### On the share of S replaced by Se at which K2S3 (Cmc2_1) attains a prescribed lattice parameter c

To find the share of S replaced by Se that brings the lattice parameter c of K2S3 (Cmc2_1) to 7.449 Å within 0.008 Å, a series of PBEsol calculations was run in the unnamed code. Calculations are, however, available only at 0, 33.3, 50, 83.3 and 100 %, so the answer must be drawn from these settings alone.

The calculation at 50 % returns 7.354 Å. To learn how the value responds, a second calculation is carried out at 33.3 %, the first having come out too low. It yields 7.301 Å. On a linear estimate, the target should be met at approximately 80 %. The closest setting on offer is 83.3 %, and there the result is 7.433 Å. Continuing in the same direction to 100 %, one obtains 7.454 Å. With the target met to within the tolerance, nothing further is required. The runs, interpolated, suggest that 7.449 Å itself corresponds to approximately 96.0 %.